# Finding the pressure that gives MgZnO2 (P-4m2) a chosen minimum direct gap

For MgZnO2 (P-4m2), we look for the pressure that gives a minimum direct gap of 2.22 eV, to within 0.01 eV. Each run is a PBE calculation in FLEUR MaX-R8.1. Before these calculations, the structures were relaxed with a different method, PBEsol. The choice is restricted to 0, 5, 10 and 15 GPa, since these are the only settings at which a run can be made.

The first run, at 0 GPa, gives 2.01 eV. An extreme setting was used first, and it produced a value below what we want. The search can only go one way from there. The next run, with 5 GPa, gives 2.12 eV. Drawing a straight line through the last two results, we expect the target at roughly 9.5 GPa. We run at 10 GPa, the closest available setting, and obtain 2.22 eV. This result lies within the tolerance, which completes the search.

For reference, every run from the steps above is collected in the following table, in the order in which it was made.

```
pressure (GPa)  minimum direct gap (eV)
0                                  2.01
5                                  2.12
10                                 2.22
```